## Pressure and the lattice parameter c of Sc2AlInN4 (Pmmm)

The task is to find the pressure that brings the lattice parameter c of Sc2AlInN4 (Pmmm) to 6.155 Å. A deviation of up to 0.007 Å is accepted. We use LDA in CP2K. We can compute results at 0, 5, 10, 15 and 20 GPa, and at no other setting.

The first run, at 0 GPa, gives 6.233 Å.

A value that is too high calls for a change of setting. Since pressure usually shortens the lattice parameters, the change went toward 5 GPa. This gave 6.191 Å.

The last two runs suggest, on a straight line, about 9.3 GPa. So the next run is at 10 GPa, the nearest setting. It gives 6.152 Å.

The result lies within the tolerance. No further runs are needed.